In this example we wanted to know at which pressure the density of Hf2SN2 (P-3m1) reached 10.596 g/cm³, within 0.030 g/cm³. We answered this with PBEsol calculations in VASP. We could only run calculations at 0, 3, 6, 9 and 12 GPa, so we limited the search to these settings.

At 0 GPa, the first calculation gave 9.983 g/cm³.

We were too low at this stage. Since pressure raises the density, we moved to 6 GPa, on the side that should correct this. That run gave 10.299 g/cm³.

We drew a straight line through the last two results. It crossed the target at about 11.6 GPa, so we ran the nearest available setting, 12 GPa, and got 10.587 g/cm³.

This met the target of 10.596 g/cm³ within the tolerance, so we stopped.